# A target formation energy among crystals of three elements

The search covers 15 crystals of three elements. Target: a formation energy of -0.85 eV/atom, within 0.10 eV/atom. Each candidate is calculated in turn, with LDA in Quantum ESPRESSO.

Known values of the mean nearest-neighbour distance, from earlier calculations, are as follows:

```
candidate	structure	mean nearest-neighbour distance (Å)
GaInAs2	P-4m2	2.4890
Cd3TeSe2	P-3m1	2.8117
SiGeO4	Pmn2_1	1.8002
W3Si4Ge2	Cm	2.5883
Co2NiSi3	P4/mmm	2.3657
Ti3NbC4	R-3m	2.1464
Mo2P2O	R-3m	2.0622
Hf3Ge3N8	C2	1.8772
MgGeN2	R3m	1.8616
Y3In5N8	Cmm2	2.3067
NiAg5Sn2	Pmm2	2.7604
TiAlW2	Heusler	2.6811
VOF	P2_1/c	1.9778
Co3Ni3Pt2	P-4m2	2.5142
GaAlP2	P-4m2	2.3420
```

Earlier results cover crystals of three elements. In these, the formation energy is mostly higher where the mean nearest-neighbour distance is larger. The search uses this as a guide. The first candidate is Co3Ni3Pt2. Its formation energy comes out at -0.05 eV/atom. Too high. Ti3NbC4, with a smaller mean nearest-neighbour distance of 2.1464 Å, comes next. It yields -0.88 eV/atom. This is the crystal that was looked for. The search took two runs.